The question was at which biaxial strain in the (001) plane the mean nearest-neighbour distance of NiPt5Si3 (Amm2) came to 2.3962 Å, within 0.0002 Å. This was answered by PBEsol calculations in VASP. Runs were possible only at -3, -2, -1 and 0 %.

Started at 0 %. Result: 2.3904 Å. The first run had used a setting at one end of the range, and its result was too low. Only settings on one side were left, so -1 % came next. It gave 2.3957 Å. The last step went the right way but not far enough, so the next run was at -3 %, further on. It gave 2.3999 Å. With the target between the values found at -3 % and -1 %, the next setting chosen was -2 %. It gave 2.3965 Å. The search ended without a match. The target, 2.3962 Å, lay between the results for -2 % and -1 %, two neighbouring settings, yet both missed it by more than the tolerance. -2 % came closest at 2.3965 Å. Linear interpolation put the target at roughly -1.6 %.